The aim is to identify, among 12 films that contain phosphorus, a crystal with an electron affinity of 3.85 eV within 0.03 eV, calculating the electron affinity of one candidate after another with LDA in SIESTA 5.4.2. Atomic positions and cells were taken from a prior relaxation with PBEsol.

Earlier calculations give the band gap of each candidate, as listed in the table below.

```
candidate          crystal structure    film  band gap (eV)
Al2AsP(11-20)                    R3m  17.8 Å          0.918
AlGa4P5(11-20)                   R3m   3.8 Å          1.841
Ga3In2P5(11-20)                  R3m   4.0 Å          1.770
CaLiP(10-10)                   P-62m   6.0 Å          0.876
Al3Ga2As3P2(010)                  Cm   7.9 Å          1.116
In2AsP(110)                    I-42d   8.4 Å          1.133
MgSiP2(010)                   Pna2_1   8.1 Å          1.547
AlGaSbP(11-20)                  P3m1   6.1 Å          0.352
InP(110)                 zinc blende   8.4 Å          1.267
AlGaPN(11-20)                    R3m   6.9 Å          0.628
GaInP2(11-20)                   P3m1   6.0 Å          1.007
AlGa2In2P5(11-20)                R3m   4.0 Å          1.867
```

The choice is guided by earlier results for films that contain phosphorus, in which the electron affinity mostly falls as the band gap rises.

The search opens with AlGaPN(11-20), for which the result is 4.26 eV.

That is too high, so a crystal with a larger band gap is chosen next: Al2AsP(11-20), whose band gap is 0.918 eV. It gives 4.60 eV.

Contrary to the rule of thumb, Al2AsP(11-20) took the result further from the target, which shows that the band gap does not decide the matter alone. The search goes on. To bring the result down, a crystal with a larger band gap is needed, and MgSiP2(010), with a band gap of 1.547 eV, gives 4.04 eV.

By a linear estimate from the last two results, the target corresponds to a band gap near 1.760 eV. The closest remaining candidate is Ga3In2P5(11-20) (1.770 eV), which yields 3.86 eV.

This result lies within the tolerance, and the crystal is the one sought.